The aim is to find the pressure at which the mean nearest-neighbour distance of LiMgIn2 (F-43m) reaches 2.9294 Å, within 0.0060 Å. Calculations with PBEsol in Quantum ESPRESSO 7.5 are used to answer this. Runs can be carried out at 0, 1.5, 3 and 6 GPa, and at no other settings.

The first run, at 0 GPa, gives 3.0531 Å. As the result is too high and pressure usually brings the atoms closer together, the search moves to 3 GPa. That run gives 2.9841 Å. Drawing a straight line through the two most recent results puts the target near 5.4 GPa. The closest setting that can be used, 6 GPa, yields 2.9327 Å. With this value inside the tolerance, no further runs are needed.